We look for the pressure at which SrZrAl2O6 (P4/mmm) has a lattice parameter c of 7.3015 Å, within 0.0030 Å. All runs use PET-MAD-S 1.6+D3(BJ) in UPET 0.3.1. The available settings are limited to 0, 2, 4 and 6 GPa.

At 0 GPa, the first run gives 7.3505 Å. The value so far is too high. Since pressure usually shortens the lattice parameters, the next run used 4 GPa, which gave 7.3034 Å. The target, 7.3015 Å, is met within tolerance. Search complete.